The minimum direct gap across crystals of space group C2/m: a search for one value

Among 12 crystals of space group C2/m, we look for one with a minimum direct gap of 0.82 eV, within 0.20 eV. We calculate candidates one by one with HSEsol in VASP. All structures here are relaxed beforehand with PBEsol. We already know the mean atomic mass of every candidate, as the table shows.

```json
[
  {"candidate": "BaSnP2O8", "mean atomic mass (u)": 37.2},
  {"candidate": "Pb4TeSe3", "mean atomic mass (u)": 149.2},
  {"candidate": "NbCoO4", "mean atomic mass (u)": 36.0},
  {"candidate": "YSc6InN8", "mean atomic mass (u)": 36.6},
  {"candidate": "Sc2Ti2O7", "mean atomic mass (u)": 27.1},
  {"candidate": "AlInCu2O4", "mean atomic mass (u)": 41.6},
  {"candidate": "Ba2CaB2O6", "mean atomic mass (u)": 39.3},
  {"candidate": "Ti3SiO8", "mean atomic mass (u)": 25.0},
  {"candidate": "Mg3ZnO4", "mean atomic mass (u)": 25.3},
  {"candidate": "Ru3OsSb8", "mean atomic mass (u)": 122.3},
  {"candidate": "Ru3OsP8", "mean atomic mass (u)": 61.8},
  {"candidate": "Y6ScGaN8", "mean atomic mass (u)": 47.5}
]
```

For crystals of space group C2/m, earlier results link a higher mean atomic mass to a smaller minimum direct gap in most cases. We let this steer the search.

1. We start with BaSnP2O8, whose minimum direct gap comes out at 5.89 eV.
2. That is too high, so we turn to a crystal with a higher mean atomic mass: Pb4TeSe3, with 149.2 u. It gives 0.73 eV.

With this crystal the search is complete after two runs, since it is the one we are looking for.